Share of S replaced by Se as a control on the extinction coefficient at 589 nm of CuInS2 (P-4m2)

We ask at which share of S replaced by Se the extinction coefficient at 589 nm of CuInS2 (P-4m2) reaches 0.863, within 0.010, and answer this with calculations using r2SCAN in VASP. Runs are available at 0, 12.5, 62.5, 87.5 and 100 % and at no other settings.

The first run, at 62.5 %, gives 0.809. The first value is too low, but the way up is not yet clear. A run at 87.5 % gives 0.870.

With this result inside the tolerance, the search concludes. Between the runs, an interpolation places the exact value of 0.863 at about 84.6 %.